# Search over strain along [1-100] under uniaxial stress for a target minimum direct gap of AlGa3O6 (R3)

It is to be determined at which strain along [1-100] under uniaxial stress the minimum direct gap of AlGa3O6 (R3) is 3.514 eV, with a tolerance of 0.007 eV. optB88-vdW calculations in SIESTA 5.4.2 are used for this. The crystal structures had been relaxed with PBEsol before these calculations were made. Only the settings -2.4, -1.2, 0, +1.2 and +2.4 % are available for the runs.

A first run was made at -1.2 %, giving 3.532 eV. The result is too high. Since one run does not show which way to go, a second run was made at -2.4 %, giving 3.535 eV.

Since the last step moved away from the target, a run on the other side, at 0 %, was made and gave 3.514 eV. The tolerance is met, so the search is ended here.